Which strain along [001] under uniaxial stress gives CoPt3 (Cu3Au type) a magnetocrystalline anisotropy energy of -0.031 meV/atom, within 0.006 meV/atom? Runs with PBEsol in GPAW 26.7.0 settle it. You can run the calculation at -1, -0.5, 0, +0.5 and +1 %, but at no other setting.

A first calculation at 0 % yields 0.000 meV/atom. Too high. With a single point the direction is unknown, so we try +0.5 %, which gives 0.029 meV/atom. A linear estimate based on the last two runs gives about -0.53 %. The closest setting available is -0.5 %, with -0.034 meV/atom. That meets the target -0.031 meV/atom within the tolerance. Search complete after three runs.